Using PET-OMat-S in UPET 0.3.1, we search for the pressure that brings the density of TaNb2N3 (C2/m) to 10.746 g/cm³, accepting any result within 0.030 g/cm³. The setup allows runs at 0, 5, 10 and 15 GPa only, and nothing in between.

The search begins at 0 GPa, with a result of 10.209 g/cm³. Our current value was too low. Physics helps here: pressure raises the density. That fixes the side of the next setting, 5 GPa, and the run there gave 10.394 g/cm³.

A straight line through the last two runs reaches the target at about 14.5 GPa. The nearest setting available is 15 GPa, and it gives 10.736 g/cm³. This result is inside the tolerance, so the search is complete.